**Screening crystals of space group Amm2 by density of states near the Fermi level**

Among 11 crystals of space group Amm2, we look for one with a density of states near the Fermi level of 0.388 states/eV per atom, within 0.010 states/eV per atom. We calculate candidates one by one with PBE in GPAW 26.7.0. The table lists the mean nearest-neighbour distance of every candidate, taken from earlier calculations.

| candidate | mean nearest-neighbour distance (Å) |
|---|---|
| LiBC5 | 1.5869 |
| Hf3P2Se2S | 2.5930 |
| YVCoAu | 2.4930 |
| Y2GaSn2As | 2.9751 |
| Cu5AgSn2 | 2.6863 |
| LiSi2C4 | 1.6905 |
| TaW2CN2 | 2.2043 |
| LiGe2C4 | 1.7177 |
| TiTaGe2 | 2.7297 |
| ZrSiGe2 | 2.5433 |
| KB2C6 | 1.6330 |

Among crystals of space group Amm2, a larger mean nearest-neighbour distance mostly goes with a higher density of states near the Fermi level, according to earlier results. This guides our next pick. Our first choice, YVCoAu, yields 0.703 states/eV per atom. Too high. A smaller mean nearest-neighbour distance should help, so we try KB2C6 (1.6330 Å) and get 0.229 states/eV per atom. We need a higher value, so we choose TaW2CN2, with a larger mean nearest-neighbour distance of 2.2043 Å. Its result is 0.332 states/eV per atom. The three runs do not produce a match. We expect the wanted crystal to have a mean nearest-neighbour distance between 2.2043 Å and 2.4930 Å, based on the results so far and the guiding rule, yet no untried candidate falls between these values. The closest result remains 0.332 states/eV per atom, for TaW2CN2.